**Picking a crystal by volume per atom from crystals that contain aluminium**

Question: which of the 11 crystals that contain aluminium has a volume per atom of 27.68 Å³, within 0.60 Å³? I calculate the volume per atom with r2SCAN in the unnamed plane-wave code, one candidate at a time. I already have the mean atomic mass for each of them:

\begin{tabular}{lr}
\hline
candidate & mean atomic mass (u) \\
\hline
Al4Fe2CoNi (P4/mmm) & 42.16 \\
TiAl3Ni2 (P4/mmm) & 41.03 \\
Al2GaB5N8 (Pm) & 18.11 \\
AlRh (WC type) & 64.95 \\
Li2Al (Cmcm) & 13.62 \\
ZrAl2PbO6 (P4/mmm) & 44.84 \\
Al2InSb2P (P3m1) & 73.88 \\
AlGaAg2Se4 (I-4) & 78.54 \\
AlBP2 (C2/m) & 24.93 \\
AlAg (NiAs type) & 67.43 \\
Al4CoAs4Se (R3m) & 54.55 \\
\hline
\end{tabular}

In earlier results for crystals that contain aluminium, mean atomic masses and volumes per atom mostly rise together, a higher mean atomic mass with a larger volume per atom. That guides which candidate I try.

Run 1 is Li2Al, giving 16.54 Å³.

That is below the target. I move to a higher mean atomic mass and take Al4CoAs4Se (54.55 u), which gives 22.68 Å³.

Since the value is too low, I pick Al2InSb2P, whose mean atomic mass is higher at 73.88 u. Result: 28.08 Å³.

It matches 27.68 Å³ within the tolerance, so this is the crystal I wanted.